Searching crystals of space group P4/mmm for a set density

Among 10 crystals of space group P4/mmm, the aim was a density of 17.1 g/cm³ to within 0.4 g/cm³. Each candidate was calculated in turn with PBEsol in the unnamed code. The mean atomic mass was already known for each candidate and is listed below.

| candidate | mean atomic mass (u) |
|---|---|
| Ti2CuAg | 66.79 |
| NiW | 121.27 |
| MnCuTe2 | 93.42 |
| Al5FeCu4 | 44.49 |
| TaRhW2 | 162.88 |
| Al2PtRh | 87.99 |
| In2CuIr | 121.35 |
| Cu2AgRh | 84.47 |
| CaCuS2 | 41.94 |
| HfVGe2 | 93.67 |

The choice was guided by earlier results for crystals of space group P4/mmm: a higher mean atomic mass mostly went with a higher density. The density of Al5FeCu4, the first candidate, was 5.9 g/cm³. To bring the value up, we picked TaRhW2, with a higher mean atomic mass of 162.88 u, and obtained 17.2 g/cm³. With this result the crystal was identified, and the search was complete.